# Tuning the mean nearest-neighbour distance of VPt (Pmma) by pressure

Target: mean nearest-neighbour distance of VPt (Pmma) equal to 2.6656 Å, within 0.0020 Å. The pressure needed is found from r2SCAN calculations in GPAW. The available settings are limited to 0, 2.5, 5 and 10 GPa.

A first run at 0 GPa gives 2.6730 Å. Result so far: too high. It is known that pressure usually brings the atoms closer together. Accordingly, 2.5 GPa was run next and gave 2.6649 Å. This meets the target of 2.6656 Å within the tolerance. No further runs were made.